## Determination of the pressure that sets the lattice parameter c of AlGaCO (R3m)

Calculations with MACE-MPA-0 in MACE 0.3.16 determine which pressure brings the lattice parameter c of AlGaCO (R3m) to 16.045 Å, within 0.060 Å. Only the settings 0, 5, 10 and 20 GPa are accessible to the calculations.

A first calculation at 0 GPa gives 16.490 Å. The current value is too high. Since pressure usually shortens the lattice parameters, the next run moves to 5 GPa, which gives 16.085 Å. The result matches 16.045 Å within the tolerance. The search ends here.